### Screening crystals that contain scandium by mean nearest-neighbour distance

We calculate the mean nearest-neighbour distance of 11 crystals that contain scandium one by one with LDA in VASP 6.6.1 until one reaches 2.188 Å within 0.030 Å.

We start from the known mean atomic mass of the candidates, listed below.

\begin{tabular}{lr}
\hline
candidate & mean atomic mass (u) \\
\hline
Sc8AlInN10 (P2/m) & 32.1 \\
ScHgPd2 (Heusler) & 114.6 \\
Sc2SeO2 (I4/mmm) & 40.2 \\
ScAlO3 (R-3) & 24.0 \\
Sc2GeTe4 (Cccm) & 96.1 \\
Sc2AlGaO6 (Cm) & 28.3 \\
Sc3CuO (Pm-3m) & 42.9 \\
Sc2GaP3 (P-6m2) & 42.1 \\
ScZnGe (P-62m) & 61.0 \\
ScAl4InN6 (Cm) & 29.3 \\
YSc2N3 (I4/mmm) & 36.8 \\
\hline
\end{tabular}

The choice follows a trend from earlier results for crystals that contain scandium: where the mean atomic mass is higher, the mean nearest-neighbour distance is mostly larger as well.

1. We calculate ScZnGe first and obtain 2.583 Å.
2. Since the result is too high, the next candidate has a lower mean atomic mass. We choose ScAl4InN6 (29.3 u) and obtain 1.912 Å.
3. A straight line through the last two results crosses the target at a mean atomic mass near 42.3 u. We therefore calculate Sc2GaP3, whose mean atomic mass of 42.1 u is closest, and get 2.588 Å.
4. A straight line through the last two results puts the target at a mean atomic mass of about 34.5 u. Of the remaining candidates, YSc2N3 comes closest, with 36.8 u, and gives 2.198 Å.

The value lies within the tolerance, so this is the crystal in question and no further candidates need checking.